To determine at which thickness of a film with (100) faces the minimum direct gap of AlAgHg2S4 (I-42m) comes to 2.6 eV (within 0.1 eV), we performed a series of HSE06 calculations with the unnamed plane-wave code. Runs can be carried out only at 5.8, 8.6, 11.5 and 14.4 Å, with no intermediate settings.

The first run, at 5.8 Å, gives 3.2 eV.

With the first run placed at one end of the range of settings and its result too high, all remaining candidates lie on a single side. Among them, 8.6 Å comes next, and it gives 2.6 eV. The result lies close enough to 2.6 eV to fall within the tolerance, and no further runs are needed.